Which of 10 crystals of four elements has an effective hole mass of 0.65 mₑ, within 0.08 mₑ? To find out, the effective hole mass was calculated for one candidate after another with vdW-DF-cx in VASP 6.6.1. Before these calculations, the structures were relaxed using a different method, r2SCAN. The band gap of each candidate is already known from earlier calculations and is listed in the table below.

| candidate | structure | band gap (eV) |
|---|---|---|
| YScIn2N4 | Cm | 1.129 |
| Sc3AlIn2N6 | C2/m | 1.298 |
| SrCa2P2O8 | R-3m | 5.498 |
| GaCd2AgSe4 | I-42m | 0.334 |
| Zn2AlAgTe4 | I-42m | 1.018 |
| AlCd2AgSe4 | I-42m | 0.744 |
| Ca2AlAgTe4 | I-42m | 1.572 |
| Sc3Al2InN6 | Cm | 1.091 |
| Ba3HfGeO7 | I4mm | 2.482 |
| Ca3HfGeO7 | I4mm | 3.015 |

In earlier results for crystals of four elements, the band gap and the effective hole mass mostly rise together, with a larger band gap going with a larger effective hole mass, and this guided the choice. The calculation for Ca2AlAgTe4, the first candidate, gives 2.14 mₑ. Since the result is too high, I moved to GaCd2AgSe4, whose band gap is smaller at 0.334 eV, and this gives 0.13 mₑ. A linear estimate based on the last two results suggests a band gap of about 0.654 eV. Of the remaining crystals, AlCd2AgSe4 (0.744 eV) lies nearest to this, and its result is 0.30 mₑ. The last two results give a linear estimate of about 1.588 eV for the band gap. Among those left, Sc3AlIn2N6 comes nearest at 1.298 eV, and its result is 0.69 mₑ. As this falls within the tolerance, this crystal is the one sought, and no further crystals were examined.